# Looking for the right band gap among crystals of four elements

Goal: find, among 11 crystals of four elements, a crystal with a band gap of 2.819 eV, within 0.100 eV. We run HSE06 in VASP 6.6.1 on one candidate at a time. All structures had already been relaxed with PBEsol before these calculations.

What we do know up front is the mean atomic mass of every candidate:

```
candidate	structure	mean atomic mass (u)
ScAlGaN3	I4mm	30.6
Ti2SiSnO8	Pmmm	30.9
BeCd5Se3S3	P3m1	75.3
ScGaCu2O4	P312	38.2
ZrTiGe2O8	P2/m	34.4
K4TaInCl12	R-3m	48.8
La2TiCoS6	Fm-3m	57.7
SrNiWAs2	I-4m2	96.0
Cs2SnI5Br	I4mm	122.1
Al2AgAuS4	P222_1	60.9
YScAl2N4	Pmm2	30.5
```

Looking at earlier results for crystals of four elements, we see that a higher mean atomic mass usually comes with a smaller band gap. That tells us where to look. We start with ScGaCu2O4, and its band gap comes out at 3.082 eV. Too high. Next is K4TaInCl12, whose mean atomic mass is higher at 48.8 u, and it gives 2.836 eV. So this is the crystal we were looking for.